**Finding the biaxial strain in the (10-10) plane that gives CuScO2 (P6_3/mmc) the wanted minimum optical phonon frequency**

Using r2SCAN in the unnamed code, we look for the biaxial strain in the (10-10) plane at which the minimum optical phonon frequency of CuScO2 (P6_3/mmc) equals 64.6 cm⁻¹ to within 2.0 cm⁻¹. Keep in mind that calculations are available only at -2.4, -1.2, 0, +1.2 and +2.4 %, so the answer has to be one of these settings.

The calculation at 0 % comes out at 54.5 cm⁻¹. This is too low, and one run does not tell us which way to go. A second run at −2.4 % gives 32.3 cm⁻¹. A linear estimate from the last two points puts the target near +1.1 %. We take the closest setting, +1.2 %, and obtain 60.5 cm⁻¹. Continuing in the same direction to +2.4 %, we find 64.8 cm⁻¹. At +2.4 % we obtain 64.8 cm⁻¹, which is close enough to 64.6 cm⁻¹. The search took four runs. Interpolated between the runs we made, the setting for exactly 64.6 cm⁻¹ is about +2.34 %.